### Identifying a crystal of specified maximum zone-centre phonon frequency without LO shift among crystals with the fluorite structure

The question addressed is which of 14 crystals with the fluorite structure reaches a maximum zone-centre phonon frequency without LO shift of 1243.07 cm⁻¹, within 40.00 cm⁻¹. The maximum zone-centre phonon frequency without LO shift is obtained candidate by candidate from r2SCAN calculations in VASP. Values of the mean nearest-neighbour distance from earlier calculations are listed below for all candidates.

```
candidate  mean nearest-neighbour distance (Å)
PtSn2                                   2.8043
ZrH2                                    2.0779
MgF2                                    2.1234
AcH2                                    2.5607
HfO2                                    2.1788
TaH2                                    1.9554
NiW2                                    2.4767
SnO2                                    2.1977
RuSi2                                   2.4404
ErH2                                    2.2340
CdF2                                    2.3398
NiSi2                                   2.3303
ScH2                                    2.0660
ThO2                                    2.4259
```

Among crystals with the fluorite structure, a larger mean nearest-neighbour distance has in earlier results mostly gone with a lower maximum zone-centre phonon frequency without LO shift, and the selection is guided accordingly.

The first candidate is SnO2, with a calculated maximum zone-centre phonon frequency without LO shift of 542.32 cm⁻¹.

Since the result is too low, the search moves to a smaller mean nearest-neighbour distance. The candidate TaH2, whose mean nearest-neighbour distance is 1.9554 Å, gives 1306.31 cm⁻¹.

A linear estimate from the last two results places the target near a mean nearest-neighbour distance of 1.9755 Å. The nearest remaining candidate is ScH2, with 2.0660 Å, which yields 1225.70 cm⁻¹.

Accordingly, this is the crystal sought, and the search is concluded.